Search among crystals of space group Pm for a set density of states near the Fermi level

Among 15 crystals of space group Pm, one with a density of states near the Fermi level of 0.340 states/eV per atom (tolerance 0.010 states/eV per atom) is sought. The density of states near the Fermi level is calculated candidate by candidate using PBE in CP2K. The crystal structures were relaxed beforehand with r2SCAN. The table below gives the known mean atomic mass of every candidate.

| candidate | mean atomic mass (u) |
|---|---|
| NbW2CN2 | 83 |
| Ta2NbCN2 | 82 |
| ZrTi3Si3Ge | 49 |
| Ti2PdIrSi4 | 63 |
| Zr2HfWSi4 | 82 |
| Zr2HfMoSi4 | 71 |
| HfTi2WSi4 | 71 |
| Pd2Pt2Si3Ge | 95 |
| PdPt3Si2Ge2 | 112 |
| Zr2HfNbSi4 | 71 |
| Cu2AgSn | 88 |
| Hf2V2Si3Ge | 77 |
| Pt4Si3Ge | 117 |
| AlCu3Ag3Sn | 82 |
| Ti3WSi3Ge | 61 |

Earlier results for crystals of space group Pm show that those with a higher mean atomic mass mostly have a lower density of states near the Fermi level, which guides the choice of candidate.

The search starts with Hf2V2Si3Ge, which gives 0.544 states/eV per atom. Since this lies above the target, the next candidate is PdPt3Si2Ge2, with a higher mean atomic mass of 112 u. It gives 0.266 states/eV per atom. On a linear estimate, the target corresponds to a mean atomic mass near 103 u. Among the remaining crystals Pd2Pt2Si3Ge is closest, at 95 u, and its result is 0.256 states/eV per atom. Against expectation, the value for Pd2Pt2Si3Ge is further from the target, so the mean atomic mass is only part of the picture. As the result is too low, the search moves to a lower mean atomic mass, choosing NbW2CN2 (83 u). This gives 0.346 states/eV per atom. This crystal is therefore the one that was looked for, and no further candidates need checking.